We sought, among 16 crystals of space group I4_1md, a crystal with a Debye temperature of 483.9 K to within 20.0 K. Candidates were calculated one after another with PBEsol using VASP. The following table gives the known mean atomic mass of each candidate.

| candidate | mean atomic mass (u) |
|---|---|
| TiWN | 81.90 |
| LaAlSi | 64.66 |
| Ga2TeSe2 | 85.00 |
| TaN | 97.48 |
| GeSnO4 | 42.56 |
| SnSiO4 | 35.13 |
| BaAlGe | 78.98 |
| Ga2TeS2 | 66.23 |
| NbS | 62.48 |
| WP | 107.41 |
| MoAs | 85.44 |
| YAlGe | 62.84 |
| SrPdTe | 107.21 |
| HfSnO4 | 60.20 |
| BaPdTe | 123.78 |
| SiGeO4 | 27.45 |

Earlier results for crystals of space group I4_1md show that those with a higher mean atomic mass mostly have a lower Debye temperature. This trend was used to guide the choice among the candidates.

The calculation for LaAlSi, taken first, gives 409.0 K.

To raise the result, we selected a crystal with a lower mean atomic mass: HfSnO4, at 60.20 u. Its calculation yields 492.5 K.

This crystal thus satisfies the target of 483.9 K within the tolerance and is the one sought.